Calculations with PBEsol in VASP 6.6.1, done one candidate at a time, are used to find which of 12 crystals of space group F-43m has a formation energy of -0.4498 eV/atom within 0.0800 eV/atom. For every candidate the mean atomic mass is already available:

| candidate | mean atomic mass (u) |
|---|---|
| CsRbAgAuCl6 | 73.59 |
| BeMoO4 | 28.16 |
| TaNbMn4 | 82.27 |
| Mn4NiCuO8 | 33.57 |
| CaHfTiSnO6 | 48.11 |
| LiGaCuAu | 84.29 |
| Sc4MnZnSe8 | 66.57 |
| MgZnAgSn | 79.07 |
| AlGaRu4O8 | 44.93 |
| CsRbAgAsCl6 | 61.39 |
| CsRbInAgI6 | 120.25 |
| ZrNi4Sn | 74.12 |

For crystals of space group F-43m, earlier results show that the formation energy is mostly higher where the mean atomic mass is higher. This rule guides which candidate comes next. The first candidate is MgZnAgSn, with a formation energy of 0.0011 eV/atom. Since the result exceeds the target, Sc4MnZnSe8 follows, its mean atomic mass being lower at 66.57 u. The result is -1.3488 eV/atom. From a linear estimate the target lies near a mean atomic mass of 74.89 u. Among the candidates left, ZrNi4Sn at 74.12 u is closest. It returns -0.4287 eV/atom. That value meets the target of -0.4498 eV/atom, so this crystal is the one looked for.